**Finding the strain along [010] under uniaxial stress that gives Pb2SeS (Pmm2) a target minimum direct gap**

For Pb2SeS (Pmm2), the strain along [010] under uniaxial stress is sought at which the minimum direct gap comes to 0.581 eV (within 0.006 eV). Calculations with HSE06 in VASP were used for this. Prior to these calculations, the geometries were relaxed using another method, PBEsol. Only a fixed set of settings can be used for the runs, namely -1.5, 0, +1.5 and +3 %.

Starting at 0 %, the result is 0.567 eV. Because the value lies below the target and the direction is unknown after one run, a run at −1.5 % followed. It gives 0.521 eV.

The change was in the wrong direction, so the next run was made on the other side, at +1.5 %. This gives 0.599 eV. The closest result is 0.567 eV, obtained with 0 %, and it is still outside the tolerance. The target of 0.581 eV lies between the results for 0 % and +1.5 %, which are neighbouring settings, so no further setting can be tried. Linear interpolation gives about +0.7 % as the point where the target would be reached.